**Determination of the biaxial strain in the (001) plane at which TlCu2Se2O10 (C2/m) attains a specified density**

For TlCu2Se2O10 (C2/m), the biaxial strain in the (001) plane is to be found at which the density equals 4.709 g/cm³ within 0.010 g/cm³. Runs are made with PBEsol in Quantum ESPRESSO 7.5. No settings other than -3, -1.5, 0, +1.5 and +3 % are available for runs.

A first calculation is made at 0 %, with the result 4.833 g/cm³.

Because stretching a crystal usually lowers its density, a value that is too high indicates on which side the search should continue. Accordingly, +3 % is tried next, and 4.715 g/cm³ is obtained. The tolerance is met, and no further runs are needed. In all, two runs were made.